Which of 9 crystals that contain gold has a degree of spin polarisation near the Fermi level of 82.0 % within 3.0 %? Candidates are calculated one after the other with PBEsol in FLEUR. Structures were taken from a prior relaxation with PBE. The mean atomic mass of each candidate is already known and is listed below.

| candidate | structure | mean atomic mass (u) |
|---|---|---|
| MnAuSi | half-Heusler | 93.33 |
| MnAu2 | I4/mmm | 149.63 |
| NdAuIrSi3 | P-6m2 | 102.95 |
| Fe2Co3Au3 | Pmmm | 109.92 |
| FeAu7 | Im-3m | 179.33 |
| MnAuSb | half-Heusler | 124.56 |
| Au7Mo | Im-3m | 184.34 |
| Fe2Co2Au3 | I4mm | 117.21 |
| FeAuPd6 | P4/mmm | 111.42 |

Earlier results show that degrees of spin polarisation near the Fermi level of crystals that contain gold mostly fall as their mean atomic masses rise. The choice of candidates follows this. The search starts with Au7Mo, which gives 10.6 %. Too low. Moving to a lower mean atomic mass, the next run is MnAuSi (mean atomic mass 93.33 u), with a result of 94.3 %. The linear estimate is a mean atomic mass of about 106.70 u. Among the candidates not yet calculated, Fe2Co3Au3 is closest with 109.92 u. It gives 65.0 %. A linear estimate from the last two results gives a mean atomic mass of roughly 100.29 u. The closest remaining candidate is NdAuIrSi3 (102.95 u), with a result of 85.3 %. The search ends without a match. Based on the results so far and the selection rule, the wanted crystal should have a mean atomic mass between 102.95 u and 109.92 u, but none of the remaining candidates falls in that range. The closest result was that of NdAuIrSi3, at 85.3 %.